Looking through crystals that contain aluminium for a target band gap

Which of 10 crystals that contain aluminium has a band gap of 1.48 eV, within 0.20 eV? We calculate the band gap with G0W0@PBE in VASP, one candidate at a time. The structures used here come from an earlier relaxation with PBE, not with the method of the present calculations. Here are the candidates with their mean atomic mass, which is known in advance.

| candidate | structure | mean atomic mass (u) |
|---|---|---|
| YScAl2O6 | P-3m1 | 28.4 |
| YAl3N4 | Pm | 28.2 |
| InAlN2 | Pmn2_1 | 42.5 |
| AlBP2 | P-4m2 | 24.9 |
| AlF3 | R-3c | 21.0 |
| Al2BN3 | P3m1 | 17.8 |
| LaAl2BiO6 | P-3m1 | 49.8 |
| LiAlO2 | P6_3/mmc | 16.5 |
| LaYAl2O6 | R32 | 37.8 |
| Al4SbAs2P | Pmm2 | 51.3 |

In earlier results for crystals that contain aluminium, the mean atomic mass and the band gap mostly move in opposite directions, so a higher mean atomic mass points to a smaller band gap. This guides the choice. First, we calculate InAlN2. The result is 1.85 eV. That is too high. Moving to a higher mean atomic mass, we take LaAl2BiO6, whose mean atomic mass is 49.8 u. Its result is 3.30 eV. For LaAl2BiO6, the value moved away from the target, contrary to the rule of thumb. This shows that the mean atomic mass does not decide everything, and we continue. Since the result is above the target, we look for a higher mean atomic mass. Al4SbAs2P, at 51.3 u, gives 1.35 eV. The search ends here, as this crystal matches what we were looking for.